## Screening crystals of space group C2 that contain sulfur by formation energy

This report follows a search among 10 crystals of space group C2 that contain sulfur. The target is a formation energy of −1.03 eV/atom within 0.02 eV/atom, and we calculate each candidate with HSE06 in the unnamed plane-wave code. The following table gives the known mean atomic mass for each candidate.

```
candidate     mean atomic mass (u)
Li2ZnSiSe2S2                  41.2
Al2Ag2SeS3                    55.6
AlGaCu2Se2S2                  55.7
Al2Au2SeS3                    77.9
Li2Ga2SeS3                    41.1
Al2Cu2SeS3                    44.5
Ga4Cu2P2Se3S                  61.4
ZnAu2SiSe2S2                  88.7
Ga2Cu2TeS3                    61.3
Sc2BiSbS4                     68.6
```

Among crystals of space group C2 that contain sulfur, a higher mean atomic mass mostly goes with a higher formation energy, according to earlier results. The search uses this to pick candidates.

First we calculate ZnAu2SiSe2S2 and obtain −0.37 eV/atom. Too high. We therefore turn to Al2Ag2SeS3, whose mean atomic mass is lower at 55.6 u, and obtain −0.87 eV/atom. By linear estimate from the last two results, the target lies near a mean atomic mass of 45.0 u. The closest remaining candidate, Al2Cu2SeS3 at 44.5 u, gives −0.94 eV/atom. To bring the value down, we take Li2Ga2SeS3, a crystal with a lower mean atomic mass of 41.1 u. The result is −1.13 eV/atom. The linear estimate through the last two points is a mean atomic mass of 42.9 u. The nearest candidate still open is Li2ZnSiSe2S2, with 41.2 u. The result is −1.04 eV/atom. This is the crystal in question, and the search ends after five runs.